In this exercise we search among 11 crystals of space group R-3 for one whose band gap is 3.159 eV within 0.100 eV. Each candidate is calculated in turn with r2SCAN in the unnamed plane-wave code. The calculations were done on structures relaxed beforehand with a separate method, PBEsol.

We begin with the mean atomic mass, already known for each candidate and collected in the table.

```
candidate  mean atomic mass (u)
TiAlBi2O6                 58.88
Pt2Bi3Sb                 189.81
Al2O3                     20.39
Sn                       118.71
AlCuC2O6                  21.05
TiNiO3                    30.91
CdSnO3                    55.82
InCuC2O6                  29.84
Li2NbSbO6                 32.45
WTeO6                     50.93
ZnGeO3                    37.20
```

Earlier results for crystals of space group R-3 show that mean atomic mass and band gap mostly move in opposite directions, so that a higher mean atomic mass tends to go with a smaller value of band gap. We use this to guide the choice among the candidates. The first candidate is TiAlBi2O6, and its band gap comes out as 0.000 eV. We are below the target and therefore move to a lower mean atomic mass. For Al2O3, at 20.39 u, we find 6.776 eV. Joining the last two results by a straight line, we expect the target near a mean atomic mass of 40.94 u. The closest remaining candidate is ZnGeO3, at 37.20 u, which yields 3.103 eV. The result meets the condition, so this is the crystal sought, found after three runs.